# Picking a crystal from crystals of space group P-4m2 by its elastic constant C12

Which of 10 crystals of space group P-4m2 has an elastic constant C12 of 22.41 GPa, within 0.60 GPa? We calculate the elastic constant C12 one candidate at a time with PBEsol in VASP.

The candidates and their volume per atom, as found in earlier calculations, are these:

```
candidate    volume per atom (Å³)
Hg4TeS3                    27.635
TlCuTe2                    30.722
TlCuSe2                    25.206
Mg2ZnCdTe4                 32.195
CuAgCl2                    21.584
AlGa2InAs4                 24.057
TlCuS2                     21.810
Al2Ga2Sb3As                27.454
TiSnC2                     14.432
In2BiP                     31.140
```

Among crystals of space group P-4m2, a larger volume per atom has mostly gone with a lower elastic constant C12 in earlier results, and this guides which candidate we try.

1. For TiSnC2, the first crystal calculated, the elastic constant C12 is 70.45 GPa.
2. The last value is too high. A larger volume per atom points to In2BiP, at 31.140 Å³, which gives 28.74 GPa.
3. That result is too high, so a crystal with a larger volume per atom comes next: Mg2ZnCdTe4, whose volume per atom is 32.195 Å³. It gives 22.64 GPa.

The value is within the tolerance, so the search ends with this crystal after three runs.